The search asks which of 9 crystals that contain indium has an elastic constant C13 of 49 GPa, within 3 GPa. The elastic constant C13 is calculated with MACE-MPA-0 in MACE 0.3.16, one candidate at a time. The following table lists the candidates together with their mean nearest-neighbour distance, which earlier calculations had already provided.

```
candidate   structure  mean nearest-neighbour distance (Å)
InTlBi2        P4/mmm                                3.315
Al3Ga2InN6       P31m                                1.935
Ti4In2CN        P-3m1                                2.339
In2Fe4Co         R-3m                                2.526
InNi2AgSb        P3m1                                2.619
In2Ag3Sn       P4/mmm                                3.078
Sc2AlInSe6         R3                                2.608
AlGa2InO6       P-3m1                                1.981
Ti4AlInO2       P-6m2                                2.308
```

For crystals that contain indium, earlier results show that the mean nearest-neighbour distance and the elastic constant C13 mostly move in opposite directions, with a larger mean nearest-neighbour distance usually meaning a lower elastic constant C13. This pattern guided which candidates were tried.

1. For In2Fe4Co, the first crystal tried, the result is 83 GPa.
2. That result is too high, so the next candidate is a crystal with a larger mean nearest-neighbour distance: In2Ag3Sn, whose mean nearest-neighbour distance is 3.078 Å. It gives 50 GPa.

With this the search ended, since this crystal meets the target of 49 GPa, after two runs in total.